**Looking through crystals of space group Immm for a given density**

Which of these 8 crystals of space group Immm has a density of 6.506 g/cm³, within 0.070 g/cm³? I answered this with PBE calculations in the unnamed code, one candidate after another. Below are the candidates with their known mean atomic mass.

| candidate | mean atomic mass (u) |
|---|---|
| Si3SnO8 | 27.58 |
| Ni4IrSi10 | 47.19 |
| TiNb2VO8 | 34.38 |
| ZrHf2Si4SnO16 | 38.97 |
| Mg3Zn2O5 | 28.37 |
| Si3GeO8 | 23.74 |
| CuAg5Sn2 | 105.04 |
| TiSn3O8 | 44.33 |

Among crystals of space group Immm, a higher mean atomic mass has mostly gone with a higher density in earlier results, so I let that guide which candidate to try. The first run, on Si3GeO8, gives 4.660 g/cm³. Too low, so I move to a higher mean atomic mass and pick Ni4IrSi10 (47.19 u). The result is 5.667 g/cm³. That is too low, so I take a crystal with a higher mean atomic mass: CuAg5Sn2, with 105.04 u. It gives 8.693 g/cm³. The search did not reach 6.506 g/cm³. Based on what I have computed and on the rule behind the search, the mean atomic mass should be somewhere between 47.19 u and 105.04 u. None of the untested candidates lies in that range. My closest result is 5.667 g/cm³, which I obtained for Ni4IrSi10.